Screening of crystals that contain fluorine for a given mean nearest-neighbour distance

Calculations with SevenNet-l3i5 in SevenNet 0.13.0 are used to find which of 11 crystals that contain fluorine has a mean nearest-neighbour distance of 2.179 Å to within 0.030 Å, treating one candidate at a time. The table below gives the known mean atomic mass of every candidate.

```
candidate	mean atomic mass (u)
LiHF2 (R-3m)	11.49
SnF2 (fluorite)	52.24
LiCu2F4 (spinel)	30.00
CsKSiF6 (F-43m)	34.90
SrZnF4 (P4/mmm)	38.17
La2HS2F (P-6m2)	60.32
KNaMgF4 (I4mm)	23.20
K3CrF7 (P4/mbm)	27.48
MnGa2FeF10 (C2/m)	31.44
Li2F3 (R-3c)	14.17
Sr4Cu4Se2SOF4 (I4mm)	55.42
```

For crystals that contain fluorine, the mean nearest-neighbour distance is mostly larger where the mean atomic mass is higher, according to earlier results. This relation informs the selection.

For La2HS2F, the first candidate, the result is 2.604 Å.

The result lies above the target. Moving to a lower mean atomic mass, the next candidate is SrZnF4 (38.17 u), which gives 2.322 Å.

From the last two results, a straight line gives a mean atomic mass of about 26.94 u as the estimate for the target. The candidate closest to it among those remaining is K3CrF7 (27.48 u), for which the calculation gives 2.186 Å.

With this result inside the tolerance, the search identifies this crystal as the one sought.